### Which of the crystals that contain arsenic has the wanted shear modulus

The task is to find, among 11 crystals that contain arsenic, one with a shear modulus of 35 GPa, within 1 GPa. Candidates are calculated one by one with PET-OMat-S+D3(BJ) in UPET. Earlier calculations give the formation energy for each candidate. The values are listed below.

| candidate | structure | formation energy (eV/atom) |
|---|---|---|
| Sb2As2Te3SeS2 | P-1 | −0.14 |
| AlGa2In3As6 | P3m1 | −0.21 |
| As4Se3S3 | Cm | −0.16 |
| Al2InAs2P | I-4m2 | −0.36 |
| Bi4AsTe3SeBr | Cm | −0.24 |
| Al2InAs2N | I-4m2 | −0.35 |
| MgCdSn2As4 | I-4 | −0.16 |
| Ga4In4Sb4As3P | P3m1 | −0.13 |
| GaIn2SbAs2 | Cm | −0.13 |
| Al4AsP3 | R3m | −0.53 |
| Ca3Ag3As2P | P3 | −0.81 |

Earlier work on crystals that contain arsenic links formation energy to shear modulus. A higher formation energy mostly comes with a lower shear modulus. The choice of candidates follows this.

The search begins with As4Se3S3. The result is 20 GPa. Too low. Next comes Al4AsP3, whose formation energy is lower at −0.53 eV/atom. Its result is 45 GPa. Drawing a straight line through the last two points gives a formation energy near −0.38 eV/atom. Al2InAs2P, at −0.36 eV/atom, is the nearest remaining choice. It yields 35 GPa. This crystal meets the target. No further candidates are needed.